Finding the right biaxial strain in the (001) plane for a chosen density in ThGeO4 (I4_1/a)

We set out to find which biaxial strain in the (001) plane gives ThGeO4 (I4_1/a) a density of 7.774 g/cm³, within 0.010 g/cm³, by calculating with PET-OMat-S in UPET. Any answer has to come from a short list, since runs are available at -1.5, -0.75, 0, +0.75 and +1.5 % and nowhere in between.

A first calculation at +1.5 % comes out at 7.722 g/cm³. So far the value is too low. Since stretching a crystal usually lowers its density, the next setting to try is 0 %, which gives 7.834 g/cm³. On a straight line through the last two points, the target falls at about +0.80 %. The closest setting we can use is +0.75 %, and it yields 7.778 g/cm³. The result is within the tolerance, so the search finishes after three runs.